### Finding the strain along [001] under uniaxial stress that gives ZrNiPt2Si4 (Pm) a target mean nearest-neighbour distance

We want the mean nearest-neighbour distance of ZrNiPt2Si4 (Pm) to come to 2.449 Å, give or take 0.001 Å, and we look for the strain along [001] under uniaxial stress that does this. Each run is a PBE calculation in SIESTA. Our choice is restricted to -2.4, -1.2, 0, +1.2 and +2.4 %, because these are the only settings at which a run can be done.

At 0 %, the starting point, the result is 2.451 Å. The value so far is too high. Since stretching a crystal usually moves its atoms apart, the next run uses −2.4 %, which gives 2.444 Å. The linear estimate from the two latest results is about −0.7 %. The closest setting to that is −1.2 %, which gives 2.448 Å. This matches the target of 2.449 Å within the tolerance, so the search stops after three runs.

For reference, all of these runs are collected here in the order they were carried out.

```
strain (%)	mean nearest-neighbour distance (Å)
0	2.451
-2.4	2.444
-1.2	2.448
```